This search looks for the pressure that brings the band gap of Sr2TiPbO6 (P4/mmm) to 1.744 eV, to within 0.020 eV, using PBEsol in GPAW 26.7.0. Runs are available at 0, 2.5, 5 and 7.5 GPa and at no other settings.

The first run, at 5 GPa, gives 1.615 eV.
Too low, then. With just one result there is no telling which way to turn, so the search tries 2.5 GPa next and obtains 1.477 eV.
Fitting a straight line to the last two points puts the target near 7.3 GPa. At 7.5 GPa, the nearest setting available, the result is 1.747 eV.
That is within the tolerance, so the search ends there, after three runs.